Finding the share of Ge replaced by P that gives Ge4Sn (C2/m) a chosen lattice parameter a

Which share of Ge replaced by P gives Ge4Sn (C2/m) a lattice parameter a of 13.312 Å? A deviation of up to 0.020 Å is accepted. The lattice parameter a is calculated with GFN1-xTB in tblite. Runs are possible only at 0, 4.17, 6.25 and 12.5 %.

At 0 %, the result is 13.773 Å. The value from the first run is too high. That run used an extreme setting, so every remaining setting lies on one side. We try 4.17 % next and get 13.629 Å. A straight line through the last two runs reaches the target near 13.3 %. The nearest available setting is 12.5 %, which gives 13.321 Å. This is within the tolerance. The search ends.